## Finding the biaxial strain in the (001) plane that gives CrCo2CuO4 (C2/m) a target strain normal to the plane

Runs with PBEsol in VASP are used to find the biaxial strain in the (001) plane at which the strain normal to the plane of CrCo2CuO4 (C2/m) equals 1.067 % within 0.100 %. Calculations are available only at the following settings: -1, -0.5, +0.5 and +1 %.

A first calculation at −0.5 % yields 0.546 %. So far the result is too low. It is known that a crystal that is stretched in a plane usually gets thinner across it. The search therefore continues with −1 % and obtains 1.081 %. The search is complete, since the result now meets the target of 1.067 % within the tolerance. It used two runs.